TiWTe4 (single layer): finding the share of Te replaced by Se for a given lattice parameter b

The lattice parameter b of TiWTe4 (single layer) is to be brought to 5.935 Å, within 0.020 Å, by choosing the share of Te replaced by Se. Each run is a PBEsol calculation in Quantum ESPRESSO 7.5. We may carry out runs at 0, 25, 50, 75 and 100 % and at no intermediate or additional settings.

We start at 25 % and obtain 6.167 Å.

This is too high, and one run does not show which way to go, so a second run is made at 75 %. It gives 5.939 Å.

That is close enough to the target, so we stop here.